Determination of the biaxial strain in the (100) plane that sets the volume per atom of Mg2AlCuSe4 (I-42m)

At which biaxial strain in the (100) plane does the volume per atom of Mg2AlCuSe4 (I-42m) come to 23.9 Å³, to within 0.1 Å³? Calculations with HSE06 in the unnamed plane-wave code are used to find out. Settings other than -3, -1.5, 0, +1.5 and +3 % cannot be run.

Run 1 at 0 % gives 24.1 Å³.

Given that the present value is too high and that stretching a crystal usually gives it more volume, the appropriate next setting is -3 %. It gives 23.6 Å³.

The linear estimate is -1.2 %. The next run is therefore at -1.5 %, and it gives 23.9 Å³.

This is within the tolerance, and the search ends.